Biaxial strain in the (001) plane and the mean nearest-neighbour distance of MgZnSi2N4 (P2_1)

The aim is to find the biaxial strain in the (001) plane at which the mean nearest-neighbour distance of MgZnSi2N4 (P2_1) reaches 1.829 Å, within 0.001 Å. Calculations with PET-OMAD-S in UPET are used to answer this. Runs can be carried out at -0.75, 0, +0.75 and +1.5 %, and at no other settings.

The first run, at 0 %, gives 1.821 Å. It is known that stretching a crystal usually moves its atoms apart. With the current value too low, the search therefore continues at +0.75 %, where the result is 1.825 Å.

Drawing a straight line through the two most recent results puts the target near +1.50 %. The closest setting that can be used, +1.5 %, yields 1.829 Å. Since the target of 1.829 Å is met within the tolerance, the search stops here.

The runs described above are listed below in the order in which they were carried out.

```
strain (%)  mean nearest-neighbour distance (Å)
0                                         1.821
0.75                                      1.825
1.5                                       1.829
```